### Finding the biaxial strain in the (0001) plane that gives SiO2 (P3_221) a target band gap

The task is to find the biaxial strain in the (0001) plane at which SiO2 (P3_221) has a band gap of 9.759 eV, to within 0.006 eV. The calculations use GLLB-SC in GPAW 26.7.0. The structures used here had already been relaxed with another method, PBEsol. Keep in mind that runs are possible only at -1, 0, +1 and +2 %.

At 0 %, the starting point, the result is 9.795 eV. Too high. With only one point we do not yet know which way to move, so we run at -1 % and get 9.832 eV.

The linear estimate from the two latest results is about +1.0 %. The closest setting to that is +1 %, which gives 9.758 eV. This matches the target of 9.759 eV within the tolerance, so the search stops after three runs.